# Selecting from crystals that contain yttrium by band gap

For 10 crystals that contain yttrium, PBEsol calculations in VASP 6.6.1 determine the band gap one crystal at a time until one matches 1.7 eV within 0.1 eV.

Each candidate already has a mean nearest-neighbour distance from earlier calculations. The table collects these values.

```
candidate,structure,mean nearest-neighbour distance (Å)
Y2AlGa2N5,Cm,2.0097
YIr2Si2,P4/nmm,2.5263
Y2AlN3,P6_3mc,2.0642
YGaInP3,C2/m,2.6348
GdYPt2Sn2,R3m,2.8387
YGaIn4N6,P3,2.0806
YPtP,half-Heusler,2.6953
YInPd2,Heusler,2.8976
YSc2Ga2N5,Immm,2.1732
YSc2AlN4,P1,2.1204
```

Earlier results for crystals that contain yttrium show that those with a larger mean nearest-neighbour distance mostly have a smaller band gap. This guides the choice among the candidates.

We start with YGaIn4N6, whose band gap comes out as 0.7 eV. Too low, so we choose Y2AlGa2N5, whose mean nearest-neighbour distance is smaller at 2.0097 Å. Its result is 1.8 eV. The result falls within the tolerance of the target, so this crystal is the one sought, found after two runs.